# Screening crystals with the Heusler structure by maximum atomic spin moment

To find which of 11 crystals with the Heusler structure reaches a maximum atomic spin moment of 3.42 μB within 0.09 μB, calculations with PBEsol in GPAW 26.7.0 are made candidate by candidate. The structures used here had been relaxed beforehand with PBE.

For each candidate, earlier calculations give the density of states near the Fermi level shown in the table.

| candidate | DOS within 0.2 eV of the Fermi level (states/eV per atom) |
|---|---|
| CoAg2Ru | 1.16 |
| MnTlNi2 | 0.71 |
| Mn2CdHg | 0.57 |
| MnGaCo2 | 0.59 |
| CdFe2Hg | 1.91 |
| MnInNi2 | 0.69 |
| CdCo2Hg | 2.09 |
| MnGaNi2 | 0.69 |
| AlCoAg2 | 1.20 |
| MnNi2Sn | 0.66 |
| CoAg2Pb | 1.33 |

Since earlier results for crystals with the Heusler structure show a higher density of states near the Fermi level mostly going with a smaller maximum atomic spin moment, the candidates are chosen accordingly.

1. To begin with, CdFe2Hg is calculated and yields 2.65 μB.
2. That is too low, so a crystal with a lower density of states near the Fermi level comes next: CoAg2Pb, whose density of states near the Fermi level is 1.33 states/eV per atom. It gives 1.64 μB.
3. Here the rule of thumb fails: CoAg2Pb moved the result away from the target, and the density of states near the Fermi level is clearly not all that counts. The search proceeds. Since the result is too low, the next candidate has a lower density of states near the Fermi level. This is Mn2CdHg, at 0.57 states/eV per atom, and it gives 3.68 μB.
4. On a straight line through the two latest results, the target lies near a density of states near the Fermi level of 0.67 states/eV per atom. Among the remaining candidates, MnNi2Sn (0.66 states/eV per atom) is closest and yields 3.44 μB.

Since this is within the tolerance of the target value, this crystal is the one that was looked for, found after four runs.